### Target minimum direct gap of WMoTe2Se2 (P3m1) reached through the strain along [11-20] under uniaxial stress

For WMoTe2Se2 (P3m1), the strain along [11-20] under uniaxial stress giving a minimum direct gap of 1.258 eV (within 0.006 eV) is determined by a series of r2SCAN runs in GPAW 26.7.0. All calculations were performed on structures relaxed with rev-vdW-DF2. No settings other than -1.5, -0.75, 0, +0.75 and +1.5 % were considered in the runs.

A first run at 0 % gives 1.193 eV.

As the result is too low and its dependence on the setting is not yet known, +0.75 % is tried as a second point. It yields 1.165 eV.

The target is estimated at about -1.74 % by a straight line through the last two points. A run at -1.5 %, the nearest available setting, gives 1.255 eV.

This is within the tolerance, and the search is ended.